Which of the crystals of space group I4/m has the wanted volume per atom?

Using r2SCAN+D3(BJ) in the unnamed code, we search 9 crystals of space group I4/m for one with a volume per atom of 5.99 Å³, allowing a deviation of 0.10 Å³. Candidates are calculated one at a time.

Before the search begins, the mean atomic mass is known for every candidate. The table lists these values.

| candidate | mean atomic mass (u) |
|---|---|
| ZnIn2SiO6 | 42 |
| Sr5TeSe4 | 88 |
| Ca2ZrTiO6 | 32 |
| ZnGa2SiO6 | 33 |
| Sr2ZrTiO6 | 41 |
| Ca2TaSbO6 | 48 |
| Sr2CaMoO6 | 41 |
| ZnAl2SiO6 | 24 |
| NbH5 | 16 |

Earlier results for crystals of space group I4/m show that those with a higher mean atomic mass mostly have a larger volume per atom. We use this to guide the choice of the next candidate.

1. The first candidate is ZnGa2SiO6, with a volume per atom of 10.12 Å³.
2. That is too high. Moving to a lower mean atomic mass, we take ZnAl2SiO6, whose mean atomic mass is 24 u. Its result is 10.03 Å³.
3. Too high. The next choice is NbH5, with a lower mean atomic mass of 16 u, and it yields 5.94 Å³.

Since this is close enough to 5.99 Å³, we have found the crystal and stop here after three runs.